The question is at which pressure the minimum direct gap of CsAgO (I4/mmm) equals 1.24 eV, to within 0.01 eV. It is answered by PBEsol calculations carried out in VASP 6.6.1. Runs are available only at the following settings: 0, 2, 4 and 6 GPa.

At 6 GPa, the calculated value is 1.14 eV. Run 1 was made at an extreme setting, and its result was too low. The search therefore continues on one side only, with 2 GPa. Result: 1.35 eV.

A straight line through the two most recent results crosses the target at approximately 4.1 GPa. Calculated at 4 GPa: 1.24 eV. This meets the target within the tolerance, which concludes the search.